## Screening crystals of three elements by effective hole mass

Among 11 crystals of three elements, we looked for one with an effective hole mass of 0.38 mₑ, allowing 0.07 mₑ, and evaluated the candidates one by one with RPBE in GPAW. Each structure was first relaxed with PBE, and these calculations started from the result. For each candidate the band gap is already known from earlier calculations:

\begin{tabular}{lrr}
\hline
candidate & structure & band gap (eV) \\
\hline
SiCO4 & C222\_1 & 6.64 \\
BiSbSe3 & Cc & 0.74 \\
LiGaS2 & R3m & 0.82 \\
Sc2AlN3 & Immm & 0.58 \\
Sc2GaN3 & Immm & 0.93 \\
LiNbO3 & R-3c & 2.50 \\
HfGeO4 & Cmmm & 1.57 \\
GaAlAs2 & R3m & 0.78 \\
SiSnC2 & P6\_3mc & 1.59 \\
Ga3As2P & P3m1 & 0.68 \\
Al3Ga5N8 & Cm & 2.66 \\
\hline
\end{tabular}

For crystals of three elements, earlier results show a larger effective hole mass mostly where the band gap is larger, so this trend guides the search. Starting with Al3Ga5N8, we obtain 0.54 mₑ. The value is above the target, and the next candidate therefore has a smaller band gap. For LiNbO3, with 2.50 eV, the result is 1.94 mₑ. With LiNbO3 the value moved the wrong way, so the band gap is not the only factor at work, and we carried on with the remaining candidates. Since the result is too high, we chose Sc2AlN3, whose band gap is smaller at 0.58 eV, and obtained 0.42 mₑ. The result falls within the tolerance, so this is the crystal the search was looking for.